A refractive index of 1.409, within 0.060, is sought among 11 crystals of four elements. Candidates are calculated one after another with LDA in Quantum ESPRESSO 7.5. The crystal structures had been relaxed with PBEsol before these calculations. The minimum direct gap of every candidate is known from earlier calculations. It is listed in the following table.

| candidate | structure | minimum direct gap (eV) |
|---|---|---|
| Cs2LiLaCl6 | Fm-3m | 4.8 |
| ScGaInN3 | P3m1 | 1.8 |
| CsKHCl | P4mm | 3.0 |
| ScAl2InN4 | P3m1 | 1.7 |
| Cs2NaLaCl6 | Fm-3m | 5.0 |
| YScInN3 | P3m1 | 1.9 |
| LaCuSO | P4/nmm | 1.6 |
| NaCNO | R3m | 4.4 |
| CsKH2F4 | I422 | 6.2 |
| Cs2NaYCl6 | Fm-3m | 4.9 |
| ScAlInN3 | P3m1 | 2.1 |

Earlier results for crystals of four elements show that those with a larger minimum direct gap mostly have a lower refractive index. This trend guided the choice of candidates. ScAl2InN4 is calculated first. Its refractive index comes out as 2.433. The value is too high. The search moves to a larger minimum direct gap. NaCNO, with 4.4 eV, gives 1.493. A straight line through the two latest results points to a minimum direct gap near 4.6 eV. Cs2LiLaCl6 has a minimum direct gap of 4.8 eV, the closest among those left. The result is 1.749. Contrary to the rule of thumb, Cs2LiLaCl6 gives a result further from the target. The minimum direct gap does not account for everything. The search continues. Since the value is too high, the search moves to a larger minimum direct gap. The choice is CsKH2F4 (6.2 eV), which gives 1.434. This is the crystal that was looked for. No further crystals were checked.